Finding the strain along [1-100] under uniaxial stress at which Ga3InSe2S2 (P3m1) has the desired uniaxial stress

This search concerns Ga3InSe2S2 (P3m1): which strain along [1-100] under uniaxial stress brings its uniaxial stress to 1.7 GPa, within 0.2 GPa? Each run is a calculation with LDA in SIESTA 5.4.2. The available settings are limited to -3, -1.5, +1.5 and +3 %, and no runs can be made at other values.

The search begins at −1.5 %, with a result of −1.3 GPa. As more stretching needs more tensile stress, and the present result is too low, the setting +1.5 % lies on the appropriate side. Its run gives 1.3 GPa.

The change was in the right direction but too small. A run further on, at +3 %, gives 2.5 GPa. The settings +1.5 % and +3 % are adjacent, and the target, 1.7 GPa, falls between their results. Neither lies within the tolerance, so the search ends without a match. The nearest result is that of +1.5 %, 1.3 GPa. Linear interpolation places the target at about +2.0 %.